Which of 9 crystals that contain arsenic had a Debye temperature of 292.7 K, within 10.0 K? We calculated one candidate after another with PET-OMat-S in UPET. Each candidate's mean atomic mass, known beforehand, is listed here.

```json
[
  {"candidate": "AlBAsN (Pmm2)", "mean atomic mass (u)": 31.68},
  {"candidate": "Cs7K5In2As6 (Pm)", "mean atomic mass (u)": 90.25},
  {"candidate": "Ta2V2Si4As3P (I4mm)", "mean atomic mass (u)": 69.32},
  {"candidate": "PdAs2O6 (P-31m)", "mean atomic mass (u)": 39.14},
  {"candidate": "Ga2CdSiAs4 (I-42m)", "mean atomic mass (u)": 72.45},
  {"candidate": "Al4In4Sb5As3 (P3m1)", "mean atomic mass (u)": 87.55},
  {"candidate": "GaB3SbAs3 (R3m)", "mean atomic mass (u)": 56.08},
  {"candidate": "SrVAs2 (P2_1/c)", "mean atomic mass (u)": 72.10},
  {"candidate": "GaIn2As2P5 (R3m)", "mean atomic mass (u)": 60.41}
]
```

Earlier results for crystals that contain arsenic showed that those with a higher mean atomic mass mostly had a lower Debye temperature, and this guided the choice. First, AlBAsN was calculated and gave 492.1 K. This was too high, so the next candidate had a higher mean atomic mass: GaB3SbAs3, at 56.08 u. It gave 452.3 K. Too high: the next choice was Ga2CdSiAs4, whose mean atomic mass was higher at 72.45 u. The result was 295.0 K. The target of 292.7 K was met by Ga2CdSiAs4, which gave 295.0 K.